# Screening crystals of space group Cm for a chosen value of the minimum optical phonon frequency

Which of 9 crystals of space group Cm has a minimum optical phonon frequency of 34.1 cm⁻¹, within 1.0 cm⁻¹, is settled here by calculating the candidates one after another with PET-MAD-S 1.6+D3(BJ) in UPET 0.3.1.

The table below lists the mean nearest-neighbour distance of each candidate, taken from earlier calculations.

<table>
<tr><th>candidate</th><th>mean nearest-neighbour distance (Å)</th></tr>
<tr><td>Ga3In3Sb2As4</td><td>2.53</td></tr>
<tr><td>BiSb3Te4Se2</td><td>2.96</td></tr>
<tr><td>BiSb3Te4S2</td><td>2.88</td></tr>
<tr><td>Cd2Hg2Te3Se</td><td>2.75</td></tr>
<tr><td>Ga3In3Sb2N4</td><td>2.13</td></tr>
<tr><td>Ga3In3Sb2P4</td><td>2.45</td></tr>
<tr><td>AlIn2AsP2</td><td>2.45</td></tr>
<tr><td>GeSnSb4Te8</td><td>2.97</td></tr>
<tr><td>Ga2InSb3</td><td>2.67</td></tr>
</table>

For crystals of space group Cm, earlier results indicate that a larger mean nearest-neighbour distance usually comes with a lower minimum optical phonon frequency. The search uses this as a guide.

Starting with Ga3In3Sb2N4, the calculation gives 54.9 cm⁻¹.

Next comes Ga3In3Sb2As4, chosen for its larger mean nearest-neighbour distance of 2.53 Å because the last result was too high, and it yields 44.7 cm⁻¹.

Linear estimation from the last two results gives a mean nearest-neighbour distance of about 2.95 Å. Of the remaining crystals, BiSb3Te4Se2, at 2.96 Å, lies nearest, and it yields 41.0 cm⁻¹.

With the value too high, GeSnSb4Te8 follows, having a larger mean nearest-neighbour distance of 2.97 Å. It gives 33.9 cm⁻¹.

This crystal is therefore the one that was sought.